## Finding the biaxial strain in the (001) plane that gives LiCr2InF8 (I422) a chosen mean nearest-neighbour distance

The task: find the biaxial strain in the (001) plane at which LiCr2InF8 (I422) has a mean nearest-neighbour distance of 2.0346 Å, to within 0.0007 Å. We compute with PBE in VASP 6.6.1. Only -2.4, -1.2, 0, +1.2 and +2.4 % are available as settings for the runs.

A first run at −2.4 % returns 2.0274 Å. The current result is too low. We use the fact that stretching a crystal usually moves its atoms apart and choose 0 % as the next setting. This run gives 2.0347 Å. This matches the target 2.0346 Å within the tolerance, so no further run is needed. The search uses two runs. Between the runs, an interpolation places the exact value of 2.0346 Å near −0.03 %.